I want to find, among 12 crystals of space group Imm2, one with a maximum zone-centre phonon frequency without LO shift of 353.6 cm⁻¹, within 20.0 cm⁻¹. I compute the candidates one after another with PET-OMAD-S in UPET. For each candidate the mean nearest-neighbour distance is available from earlier calculations and is listed here.

| candidate | mean nearest-neighbour distance (Å) |
|---|---|
| In3As2P | 2.5777 |
| ZnCd2S3 | 2.3901 |
| Hg5Te4S | 2.6979 |
| In5Sb3As2 | 2.6967 |
| W4SiGe5 | 2.5125 |
| Ti2NbMoN2 | 2.0387 |
| Ga5SbAs4 | 2.4689 |
| Al2InSb3 | 2.6869 |
| Hf3Ti3N8 | 2.0066 |
| Hf2Ta2NbC5 | 2.2313 |
| Si2GeSnC2 | 2.0493 |
| BaZrSi2Ge2 | 2.5956 |

Earlier results for crystals of space group Imm2 show that those with a larger mean nearest-neighbour distance mostly have a lower maximum zone-centre phonon frequency without LO shift. I use this to guide the choice of the next candidate. Run 1: Hf3Ti3N8, with a maximum zone-centre phonon frequency without LO shift of 827.7 cm⁻¹. With the result above the target, I go to a larger mean nearest-neighbour distance and calculate In3As2P (2.5777 Å). It gives 309.1 cm⁻¹. I estimate with a straight line through the last two results that the target lies at a mean nearest-neighbour distance of about 2.5287 Å. The nearest remaining candidate, W4SiGe5 (2.5125 Å), gives 350.2 cm⁻¹. With this crystal the target is met, and I end the search after three runs.